We screen 10 crystals of space group P3m1 for a mean nearest-neighbour distance of 3.17 Å, allowing 0.02 Å, with sequential r2SCAN calculations in VASP 6.6.1.

The table below lists the mean atomic mass, which we know in advance for all candidates.

| candidate | mean atomic mass (u) |
|---|---|
| GaSiCN | 31.0 |
| Pb2SbI | 165.8 |
| Zr2HfPb3O9 | 75.1 |
| Re7W3 | 185.5 |
| Al6Sb3As2P | 59.0 |
| ZnHgPbSe3 | 118.3 |
| Si5Ge2Sn | 50.5 |
| MgPbTeSe | 109.5 |
| Si5Ge5Sn2 | 61.7 |
| TiSnPbC | 96.4 |

The choice follows a trend from earlier results: among crystals of space group P3m1, a higher mean atomic mass mostly comes with a larger mean nearest-neighbour distance.

We start with Si5Ge2Sn and obtain a mean nearest-neighbour distance of 2.41 Å.

The result lies below the target, which points to Pb2SbI with its higher mean atomic mass of 165.8 u. It yields 3.17 Å.

With this result inside the tolerance, the search identifies this crystal and concludes after two runs.